Searching crystals that contain oxygen for a target band gap

The task is to find, among 10 crystals that contain oxygen, one with a band gap of 1.231 eV ± 0.100 eV. Candidates are calculated one by one with MS2 in GPAW.

The mean nearest-neighbour distance of each candidate is known from earlier calculations. The table lists it.

```
candidate                  mean nearest-neighbour distance (Å)
CdO (rock salt)                                           2.35
SiGeO4 (F-43m)                                            1.63
RbSrCO3F (P-6m2)                                          1.85
SiO2 (P3_221)                                             1.63
NaSrCO3F (P-6m2)                                          1.81
BaSnO3 (cubic perovskite)                                 2.24
LuAgO2 (R-3m)                                             2.10
CaO (rock salt)                                           2.40
Sr2NiTeO6 (Immm)                                          2.06
HfSnO4 (P-4m2)                                            2.04
```

Earlier results for crystals that contain oxygen show that a larger mean nearest-neighbour distance mostly goes with a smaller band gap. This guides the choice among the candidates. The search starts with SiO2, whose band gap is 6.255 eV. That is too high. The next candidate has a larger mean nearest-neighbour distance. It is CdO, at 2.35 Å, and it gives 0.000 eV. A linear estimate from the last two results gives a mean nearest-neighbour distance of about 2.21 Å. The nearest remaining candidate is BaSnO3, with 2.24 Å. Its result is 1.239 eV. This crystal is the one sought. No further candidates need checking.